It was to be determined at which pressure the lattice parameter a of LuMn4Al8 (I4/mmm) comes to 8.6338 Å within 0.0070 Å. Calculations were performed with VASP 6.6.1 at the PBEsol level. Only the settings 0, 2, 4 and 8 GPa can be used for the runs.

At 4 GPa, a value of 8.5952 Å was obtained in the first run. So far the result is too low. It is known that pressure usually shortens the lattice parameters. Accordingly, 0 GPa is chosen as the next setting, and 8.6709 Å is obtained. A linear estimate from the two most recent runs gives about 2.0 GPa. Since 2 GPa is the nearest available setting, it was used. The result was 8.6319 Å. This lies within the tolerance, and the search is ended.